KZnF3 (cubic perovskite): finding the right biaxial strain in the (001) plane for a target volume per atom

We want the volume per atom of KZnF3 (cubic perovskite) at 13.383 Å³, within 0.010 Å³, and need the biaxial strain in the (001) plane that gets us there. Method: PBEsol, program: GPAW. The available settings are limited to -0.5, 0, +0.5 and +1 %, and the answer must be sought among these.

Run 1 at 0 % gives 13.306 Å³. The value so far is too low. Since stretching a crystal usually gives it more volume, the next run uses +0.5 %, which gives 13.388 Å³.

This falls within the tolerance of the target, and the search ends after two runs. Interpolated between runs, exactly 13.383 Å³ would come at roughly +0.470 %.